# Locating a required band gap among crystals that contain nitrogen

The question is which of 12 crystals that contain nitrogen reaches a band gap of 2.875 eV to within 0.100 eV. Candidates are calculated one after another with HSE06 in VASP. Before these calculations, all structures were relaxed with r2SCAN.

The candidates with their known mean atomic mass are as follows.

<table>
<tr><th>candidate</th><th>mean atomic mass (u)</th></tr>
<tr><td>Al5GaAs3N3 (P3m1)</td><td>39.3</td></tr>
<tr><td>Sc2AlInN4 (C2/m)</td><td>36.0</td></tr>
<tr><td>InBN2 (P3m1)</td><td>38.4</td></tr>
<tr><td>Al3B3Sb2PN3 (P31m)</td><td>35.8</td></tr>
<tr><td>Sc2GaIn3N6 (Cm)</td><td>49.0</td></tr>
<tr><td>GaIn3N4 (Pm-3m)</td><td>58.8</td></tr>
<tr><td>TaCrWN3 (P3m1)</td><td>76.5</td></tr>
<tr><td>Nb2CN (Imm2)</td><td>53.0</td></tr>
<tr><td>SrMg2N2 (P-3m1)</td><td>32.8</td></tr>
<tr><td>Pt2PN3 (P2_1)</td><td>77.2</td></tr>
<tr><td>Al2GaInN4 (Amm2)</td><td>36.8</td></tr>
<tr><td>BeSiN2 (I-42d)</td><td>16.3</td></tr>
</table>

Within crystals that contain nitrogen, the mean atomic mass and the band gap have so far tended to move in opposite directions, those with a higher mean atomic mass mostly having a smaller band gap. This informs the selection.

Al5GaAs3N3 is calculated first, giving a band gap of 0.000 eV.

This is too low, so a crystal with a lower mean atomic mass is taken next: BeSiN2, with 16.3 u. It gives 4.888 eV.

The last two results, taken on a straight line, point to a mean atomic mass of about 25.8 u. The next candidate is therefore SrMg2N2 (32.8 u), giving 2.925 eV.

The crystal sought has thus been found, and the search is complete.